## Selecting from crystals of space group P-4m2 that contain nitrogen by elastic constant C11

The question was which of 16 crystals of space group P-4m2 that contain nitrogen had an elastic constant C11 of 259.50 GPa, within 10.00 GPa. The elastic constant C11 was calculated for one candidate at a time with MACE-MPA-0 in MACE.

The mean nearest-neighbour distance of each candidate was already known from earlier calculations and is listed below.

```
candidate    mean nearest-neighbour distance (Å)
KYMgN2                                    2.4031
KTiCuN2                                   2.1858
In2PN                                     2.3081
Cr3Fe3Ni2N2                               2.0237
Al2PN                                     2.0494
CsYCdN2                                   2.5420
RbScFeN2                                  2.2963
TiAlN2                                    1.9241
V3Mn3Ga2N2                                2.1074
RbMnCuN2                                  2.1799
RbScCuN2                                  2.3037
RbTaCuN2                                  2.2535
RbVCuN2                                   2.1895
Ga3BP2N2                                  2.0088
AlInB2N4                                  1.7441
ScInN2                                    2.1341
```

For crystals of space group P-4m2 that contain nitrogen, a larger mean nearest-neighbour distance had mostly coincided with a lower elastic constant C11 in earlier results, so candidates were selected with this in mind.

1. The first candidate was KYMgN2, whose elastic constant C11 came out as 94.84 GPa.
2. This was too low, so a crystal with a smaller mean nearest-neighbour distance was tried next: V3Mn3Ga2N2, with a mean nearest-neighbour distance of 2.1074 Å. It gave 255.67 GPa.

This was the crystal that had been sought, and the search ended there.